We look for a crystal with a density of 3.924 g/cm³, within 0.200 g/cm³, among 12 crystals that contain sulfur. Candidates are calculated one at a time with PW91, using GPAW. The table below lists the mean atomic mass of each candidate, which is already known.

```
candidate    structure  mean atomic mass (u)
CaMgS2            R-3m                    32
ZnHg2SeS2         P3m1                   102
Au2S             Pn-3m                   142
AlGaS3              Cm                    39
ZnS        zinc blende                    49
MgAl2S4         spinel                    30
Mg3HgSeS3         P3m1                    56
FeS2              Pnnm                    40
KBiS2             R-3m                    78
Cd2SeS           P-4m2                    84
ZrS2          P4_2/nmc                    52
Pb2TeS            R-3m                   144
```

Earlier results for crystals that contain sulfur show that those with a higher mean atomic mass mostly have a higher density. This guides the choice of candidates.

1. First, Au2S is calculated, giving 9.194 g/cm³.
2. This is too high, so the next candidate has a lower mean atomic mass: AlGaS3, whose mean atomic mass is 39 u. It gives 3.266 g/cm³.
3. A linear estimate from the last two results places the target near a mean atomic mass of 50 u. The closest remaining candidate is ZnS (49 u), which gives 4.028 g/cm³.

The search ends with ZnS, whose value of 4.028 g/cm³ meets the target after three runs.